In this example we search 16 crystals of three elements for one with an electronic permittivity of 5.43, within 0.30. Each candidate's electronic permittivity is calculated in turn with PBE+D3(BJ) in Quantum ESPRESSO. The crystal structures used here had already been relaxed with PBE, which is a different method.

Before we begin, it helps to look at the minimum direct gap of each candidate, known from earlier calculations.

```
candidate,structure,minimum direct gap (eV)
LaClO,P4/nmm,4.158
LiMgN,half-Heusler,2.345
Al3BP4,P-43m,1.330
ZnBeS2,P3m1,3.104
NaAlO2,R-3m,4.773
MgZnF4,Cmmm,4.894
MgZnSe2,P3m1,1.546
KNO3,R3m,2.996
AgNO3,R3m,2.194
Al2AsP,P-4m2,1.488
Be4Se3S,P-43m,2.597
Li2ClF,P4/mmm,6.610
AlB3N4,R3m,4.024
AlAgO2,R-3m,1.729
AlHO2,Pmn2_1,5.700
LiAlO2,R-3m,6.312
```

A helpful pattern from earlier results on crystals of three elements is that a larger minimum direct gap usually comes with a lower electronic permittivity. We follow it when choosing.

First, LaClO: the calculation gives 4.29. That is too low, so we pick a crystal with a smaller minimum direct gap: ZnBeS2, whose minimum direct gap is 3.104 eV. It gives 5.57. This lies within the tolerance, so we have found our crystal after two runs.